**Searching crystals of three elements for a target band gap**

Among 11 crystals of three elements, the question is which has a band gap of 0.469 eV, within 0.100 eV. To answer it, candidates are calculated in turn with vdW-DF-cx+U in VASP. The crystal structures were relaxed beforehand with PBE, a different method from the one used for the values here. For all candidates the mean atomic mass is known beforehand. The table below gives it.

| candidate | structure | mean atomic mass (u) |
|---|---|---|
| SmSbTe | P4/nmm | 133.24 |
| LaSbTe | P4/nmm | 129.42 |
| Pb6Se5S | Cm | 139.18 |
| Cd6Se5S | Cm | 91.78 |
| ZrTi3O8 | Cm | 30.23 |
| PrSbTe | P4/nmm | 130.09 |
| KMgF3 | cubic perovskite | 24.08 |
| KCrF3 | C2/m | 29.62 |
| Mg6Se5S | Cm | 47.73 |
| Hg6Se5S | Cm | 135.87 |
| Zn6Se5S | Cm | 68.27 |

For crystals of three elements, previous results suggest a simple guide: where the mean atomic mass is higher, the band gap is mostly smaller. The candidates are picked with this in mind.

The first calculation, for KCrF3, gives a band gap of 2.125 eV.

Since the result lies above the target, we turn to a crystal with a higher mean atomic mass. This is Zn6Se5S, at 68.27 u, and it gives 1.442 eV.

Joining the last two results by a straight line, the target falls at a mean atomic mass of roughly 123.33 u. Among those left, LaSbTe with 129.42 u is nearest, and its result is 0.000 eV.

That is too low, so the next candidate has a lower mean atomic mass: Cd6Se5S, with 91.78 u. It gives 0.506 eV.

That is within the tolerance of the target, and this crystal is the one we wanted.